At which biaxial strain in the (010) plane does the volume per atom of Ga3InO6 (Cm) reach 11.302 Å³, within 0.020 Å³? We answer this with PBEsol calculations in VASP. Keep in mind that runs exist for -1, 0, +1 and +2 % only.

The first run, at 0 %, gives 11.455 Å³. We move to −1 %, since the value so far is too high and stretching a crystal usually gives it more volume. This run gives 11.301 Å³.

That meets the target of 11.302 Å³ within the tolerance, and the search ends. For exactly 11.302 Å³, interpolating between the runs gives a setting of about −0.99 %.